I wanted to find the strain along [001] under uniaxial stress at which CdTe (zinc blende) has a mean nearest-neighbour distance of 2.810 Å (tolerance 0.001 Å), so I ran Quantum ESPRESSO with PBEsol at several settings. The settings available to me are -3, -1.5, 0, +1.5 and +3 %, and nothing in between.

I started at 0 % and got 2.815 Å.

The last result was too high, and since stretching a crystal usually moves its atoms apart, -3 % was the sensible next setting. That run gave 2.811 Å.

Close enough to the target, so I stopped here.